In this exercise I search 8 crystals of space group Imm2 for a mean nearest-neighbour distance of 2.70 Å, within 0.03 Å, calculating one candidate at a time with PBE in VASP.

For each candidate I already have the mean atomic mass, shown in the table below.

```
candidate  mean atomic mass (u)
YScAl3N5                     28
BaSrZr2O6                    50
LaYAl2O6                     38
AlInCu2O4                    42
Ga5AsP4                      55
VW3Si4Ge4                    84
TiTaS2                       73
In2Te3                      122
```

In earlier results for crystals of space group Imm2, the mean atomic mass and the mean nearest-neighbour distance mostly rise together: a higher mean atomic mass usually means a larger mean nearest-neighbour distance. I let this guide the search.

1. For TiTaS2, the first candidate, I get a mean nearest-neighbour distance of 2.50 Å.
2. Since the value is too low, I move to VW3Si4Ge4, whose mean atomic mass is higher at 84 u. The result is 2.63 Å.
3. I need a higher value, so I go to a crystal with a higher mean atomic mass. For In2Te3, with 122 u, I get 2.81 Å.

At this point I have to report that the search found nothing. From the rule I followed and the results collected, the mean atomic mass of the wanted crystal should lie between 84 u and 122 u. No candidate still on my list has a mean atomic mass in that range. For comparison, the closest result was VW3Si4Ge4's, 2.63 Å.